## Candidates from crystals with the wurtzite structure for a given band gap

Target: a band gap of 2.60 eV, within 0.10 eV, for one of 10 crystals with the wurtzite structure. Calculations are done one at a time with LAK in VASP 6.6.1. The table below gives the formation energy of the candidates as found in earlier calculations.

```
candidate,formation energy (eV/atom)
GeSn,0.052
BP,-0.476
BN,-1.258
InSb,-0.329
InP,-0.468
InAs,-0.448
AlP,-0.753
SiSn,0.203
BAs,-0.078
GaN,-0.699
```

Earlier results for crystals with the wurtzite structure show that those with a higher formation energy mostly have a smaller band gap. This guides the choice. First candidate: InAs, with a band gap of 0.26 eV. The result lies below the target. The next candidate therefore has a lower formation energy: AlP, at -0.753 eV/atom, which gives 2.67 eV. Close enough to 2.60 eV, so this crystal is the answer. Stopped after two runs.